**Which pressure gives TiO2 (I4_1/amd) the wanted volume per atom**

At what pressure does the volume per atom of TiO2 (I4_1/amd) come to 10.835 Å³ within 0.040 Å³? I determined this with rigid-ion Morse calculations in LAMMPS. The available runs cover 0, 4, 8 and 12 GPa and nothing in between.

At 0 GPa the result is 11.413 Å³. At this point the value was too high, and it is known that pressure lowers the volume per atom. Following that, I tried 4 GPa, which gave 11.176 Å³. From a straight line through the last two runs I expect the target near 9.8 GPa, so I go to 8 GPa, the closest available. The result is 10.960 Å³. By a linear estimate from the last two runs, the target lies near 10.3 GPa. I run the closest available setting, 12 GPa, and get 10.763 Å³. No available setting hits the target of 10.835 Å³ within the tolerance. It lies between the results of 8 GPa and 12 GPa, which are next to each other. Of these two, 12 GPa comes closest, giving 10.763 Å³. By a straight line between them, the target would be reached at about 10.5 GPa.